The question here is at which thickness of a film with (001) faces the maximum atomic spin moment of LaMnSi2 (Cmcm) reaches 3.597 μB, within 0.020 μB. I answered it with PBEsol calculations in CP2K 2026.2. Results can be computed for 4, 6, 8 and 10 Å, but not for any other setting.

At 10 Å, the first run gives 3.233 μB. The first result, taken at the outermost setting, was under the target. The search can only move one way from there, so 6 Å followed, giving 3.288 μB. The result is closer to the target, but not close enough. I continued in the same direction to 4 Å. There the result is 3.584 μB. This value is close enough to 3.597 μB. No further runs are needed.